Picking a crystal from crystals of four elements to match a set band gap

The task is to pick from 14 crystals of four elements one whose band gap is 1.88 eV, to within 0.20 eV. I run HSE06 calculations in VASP for one candidate after another. The structures used here had already been relaxed with r2SCAN. Below is the mean atomic mass of every candidate, known before the search.

\begin{tabular}{lr}
\hline
candidate & mean atomic mass (u) \\
\hline
NbCu3Te2S2 (Cmm2) & 75.4 \\
HfTiMo2N2 (Pm) & 74.4 \\
La3Y3Ta2O14 (C2) & 57.7 \\
GeSnSeS (R3m) & 75.6 \\
Hg4Te2SeS (P3m1) & 146.1 \\
Mg2ZnHgTe4 (I-42m) & 103.1 \\
LaAl2BiO6 (P4/mmm) & 49.8 \\
GaIn2AsP2 (P3m1) & 72.7 \\
Ga2InAs2P (Imm2) & 72.5 \\
SnPb2Te2Se (Imm2) & 144.5 \\
TiSnPb2O6 (Pmm2) & 67.7 \\
LaGeNO2 (I2\_12\_12\_1) & 51.5 \\
Ca3HfGeO7 (I4mm) & 40.3 \\
ScAl2GaO6 (P-3m1) & 26.5 \\
\hline
\end{tabular}

In earlier results for crystals of four elements, the band gap is mostly smaller when the mean atomic mass is higher. This tells me which candidate to try.

My first choice is LaAl2BiO6, which gives 4.31 eV. To bring the value down I need a higher mean atomic mass, so I calculate Mg2ZnHgTe4 (103.1 u) and find 1.84 eV. This crystal meets the requirement, and the search ends.